Finding the pressure that gives Cd4Te2SeS (Pm) a set density

We want to find the pressure at which the density of Cd4Te2SeS (Pm) reaches 5.68 g/cm³, within 0.02 g/cm³. We answer this with calculations using PBEsol in CP2K 2026.2. The runs are limited to 0, 0.5, 1 and 2 GPa.

The first run is at 0 GPa. It gives 5.50 g/cm³. It is known that pressure raises the density. The current value is too low, so the next setting was 1 GPa. This run gave 5.61 g/cm³. Fitting a straight line to the last two runs, we expect the target at about 1.64 GPa. We run at 2 GPa, as close as we can get. The result is 5.72 g/cm³. The search ends without a match. The target is 5.68 g/cm³. The results for 1 GPa and 2 GPa lie on either side of it, but neither is close enough. The best is 2 GPa, which gave 5.72 g/cm³. Linear interpolation puts the target at about 1.64 GPa.

Here are all the runs, from first to last.

```
pressure (GPa)  density (g/cm³)
0                          5.50
1                          5.61
2                          5.72
```